Calculations with LDA (VWN) in FLEUR were run to find the thickness of a film with (001) faces that brings the density of states near the Fermi level of IrW (Pmma) to 0.80 states/eV per atom, within 0.01 states/eV per atom. Geometries come from an earlier relaxation with r2SCAN. Runs are restricted to 4.8, 9.6, 14.4 and 19.2 Å, and no intermediate settings can be computed.

At 19.2 Å, the first run gives 0.74 states/eV per atom.

A value that is too low, from a first run at an extreme setting, leaves settings on one side only. Next in line was 9.6 Å, which gave 0.86 states/eV per atom.

At 14.4 Å, between 9.6 Å and 19.2 Å, where the target is bracketed, the value is 0.80 states/eV per atom.

With 0.80 states/eV per atom at 14.4 Å, the target of 0.80 states/eV per atom is met after three runs.

In the table that follows, each run is given in the order in which it was performed.

```
thickness (Å)  DOS within 0.2 eV of the Fermi level (states/eV per atom)
19.2                                                                0.74
9.6                                                                 0.86
14.4                                                                0.80
```